This search seeks the strain along [11-20] under uniaxial stress for which the volume per atom of InAuO2 (R-3m) equals 14.495 Å³ within 0.010 Å³. All runs are PBEsol calculations in VASP. Only the settings -3, -2, -1 and 0 % are available for calculation.

The first run, at 0 %, gives 14.665 Å³.

The last result was too high. The relevant physical fact is that stretching a crystal usually gives it more volume. Accordingly, -2 % was chosen next. This run gave 14.531 Å³.

From a straight line through the last two results, the target lies at about -2.5 %. The next run is at -3 % and gives 14.466 Å³.

The settings -3 % and -2 % are neighbours among those available. The target of 14.495 Å³ lies between their results. Neither result is within the tolerance. The closer one comes from -3 %, with 14.466 Å³. A straight line between the two results reaches the target at about -2.6 %.

The following table gives every run described above, in the order of execution.

```
strain (%)  volume per atom (Å³)
0                         14.665
-2                        14.531
-3                        14.466
```